Using VASP with PBEsol, we search for the biaxial strain in the (0001) plane at which the mean nearest-neighbour distance of HfTi4V2N7 (R3m) equals 2.084 Å, allowing 0.001 Å. Runs can be performed at -2.25, -1.5, -0.75 and 0 %, but not at any intermediate setting.

The first calculation, at 0 %, yields 2.096 Å. Given that stretching a crystal usually moves its atoms apart, we step from a result that is too high to −1.5 %. There we find 2.084 Å. This matches the target of 2.084 Å within the tolerance, so the search ends.